**Biaxial strain in the (001) plane at which MgO2 (Pa-3) attains the wanted density**

For MgO2 (Pa-3), the biaxial strain in the (001) plane giving a density of 3.235 g/cm³ within 0.009 g/cm³ is located with SevenNet-0 calculations in SevenNet. Results can be obtained at -4.5, -3, -1.5 and 0 % and at no intermediate or additional settings.

At 0 %, a value of 3.176 g/cm³ is obtained.

It is known that stretching a crystal usually lowers its density. With the current value too low, -1.5 % was therefore chosen next, and 3.236 g/cm³ was obtained.

With 3.236 g/cm³ at -1.5 %, the 3.235 g/cm³ target is reached after two runs.

An exact 3.235 g/cm³ would correspond to about -1.47 %, as interpolated between the runs.